Out of 10 crystals that contain tantalum, I want one whose Debye temperature comes to 359.92 K within 6.00 K. The calculations use SevenNet-0 in SevenNet, and I do them for one candidate at a time.

I collected the volume per atom of the candidates from earlier calculations in the following table.

```
candidate	volume per atom (Å³)
TaRhIr2 (P4/mmm)	15.0
Ta3Sb (Pm-3n)	18.6
TaCo2Ni (R-3m)	12.1
Ta2NbN3 (P3)	11.6
TaNbV2O8 (C222)	12.9
TaIrO4 (Pmn2_1)	11.7
K2Li8TaNbO10 (P1)	11.4
TaNbAg2O6 (C2)	16.8
LuScTa2O8 (P2)	12.3
TaFe2 (cubic Laves)	13.0
```

Earlier results for crystals that contain tantalum show that those with a larger volume per atom mostly have a lower Debye temperature. This relation guides the choice among the candidates.

Starting with TaFe2, I obtain a Debye temperature of 280.07 K. Since the result is below the target, I picked a crystal with a smaller volume per atom: K2Li8TaNbO10, at 11.4 Å³. It gives 470.83 K. Linear estimate from the last two results: a volume per atom of about 12.3 Å³. Nearest remaining candidate: LuScTa2O8, with 12.3 Å³. Result: 398.10 K. A straight line through the last two points gives a target volume per atom of roughly 12.8 Å³. Among those left, TaNbV2O8 is closest at 12.9 Å³, and its result is 395.31 K. Result: no match. Based on the results so far and the search rule, the crystal I am looking for should have a volume per atom between 12.9 Å³ and 13.0 Å³, but none of the untried candidates falls in that range. The closest was TaNbV2O8, at 395.31 K. Total effort: four runs.